The question is which pressure brings the minimum direct gap of H2C7S6 (P-1) to 0.78 eV, within 0.02 eV. Calculations with rVV10 in the unnamed code answer it. Runs are possible only at 0, 2, 4 and 6 GPa.

The search starts at 6 GPa. The result is 0.60 eV. The first setting lay at the edge of the range. The resulting value was too low. The search could only continue in one direction. It continued with 2 GPa. The value there is 0.79 eV. This matches the target within the tolerance. The search ends here.